### Targeting a specified strain normal to the plane in PbF2 (fluorite) through control of biaxial strain in the (111) plane

At what biaxial strain in the (111) plane does PbF2 (fluorite) attain a strain normal to the plane of 3.83 %, to within 0.40 %? Calculations with PET-OMAD-S in UPET are used to answer this. Calculations are available only at the following settings: -3, -1.5, +1.5 and +3 %.

Starting at +1.5 %, one obtains −1.74 %. So far the value is too low. It is known that a crystal that is stretched in a plane usually gets thinner across it. The search therefore moves to −1.5 %, and the result is 1.86 %. The last two results, joined by a straight line, point to about −3.1 %. Calculation at the nearest available setting, −3 %, returns 3.68 %. The result lies within the tolerance, so the search is concluded.